Among 15 crystals of two elements, the aim was to find one whose band gap is 6.445 eV, give or take 0.300 eV. Each candidate was calculated in turn with evGW0@r2SCAN, using VASP. The crystal structures themselves come from an earlier relaxation with r2SCAN. The mean atomic mass of every candidate is already known and is listed below.

```
candidate,mean atomic mass (u)
SiC (P6_3mc),20.0
Al2O3 (C2/m),20.4
TiO2 (Fd-3m),26.6
Ag2S (Cmcm),82.6
MgSe (P4_2/mnm),51.6
MgSe (rock salt),51.6
CdSe (zinc blende),95.7
CdP2 (Pna2_1),58.1
SiO2 (C222_1),20.0
GeC (wurtzite),42.3
Mg2Ge (antifluorite),40.4
MgTe (P4_2/mnm),76.0
In2O3 (C2/m),55.5
AlN (wurtzite),20.5
Ga2O3 (C2/m),37.5
```

For crystals of two elements, previous results suggest that where the mean atomic mass is higher, the band gap is mostly smaller. I let that guide the search. The first candidate was SiO2, with a band gap of 9.334 eV. That is too high, so the next candidate had a higher mean atomic mass: MgSe (P4_2/mnm), at 51.6 u. It gave 4.506 eV. Going by a straight line through the last two results, the target should lie at a mean atomic mass near 38.9 u. I chose Ga2O3 (37.5 u), the closest of those not yet tried, and got 4.722 eV. With the result too low, I turned to AlN, which has a lower mean atomic mass (20.5 u), and obtained 6.227 eV. This crystal fits the target, so no further candidates needed checking.